At which pressure does the density of In2SeS (Pmn2_1) come to 6.061 g/cm³, within 0.060 g/cm³? PET-OMat-S calculations in UPET were used to find out. The calculations could be set up at 0, 2, 4 and 6 GPa and at no other settings.

The starting point was 0 GPa. The result was 5.077 g/cm³. Because pressure raises the density, and because the value so far was too low, the search continued with 4 GPa. This run gave 6.092 g/cm³. This was within the tolerance, and the search ended after two runs.